Finding a crystal with a target Fermi velocity among crystals of space group I4/mmm

Which of 11 crystals of space group I4/mmm reaches a Fermi velocity of 1.692 ×10⁵ m/s within 0.400 ×10⁵ m/s? I address this with WC calculations in FLEUR, one candidate after another. Before these calculations, I relaxed the crystal structures with a different method, r2SCAN.

The mean atomic mass is already known for every candidate and is listed below.

```
candidate  mean atomic mass (u)
V2W                        95.2
CuF                        41.3
Ag3Pt                     129.7
Pd3Pt                     128.6
Cu2Pt                     107.4
Cr2Al                      43.7
Ir                        192.2
InAu3                     176.4
InNi3                      72.7
TaNi3                      89.3
Cd                        112.4
```

For crystals of space group I4/mmm, earlier results indicate that the Fermi velocity is mostly higher where the mean atomic mass is higher. This guides my choice.

A first calculation for Pd3Pt yields 2.611 ×10⁵ m/s.

The value lies above the target, so I select Cd, with a lower mean atomic mass of 112.4 u. I find 14.271 ×10⁵ m/s.

The value for Cd runs against the expected trend, so I cannot rely on the mean atomic mass alone. With the result above the target, I move to CuF, whose mean atomic mass of 41.3 u is lower. The calculation gives 1.830 ×10⁵ m/s.

This crystal matches the target of 1.692 ×10⁵ m/s within the tolerance, so it is the one I was looking for. The search took three runs.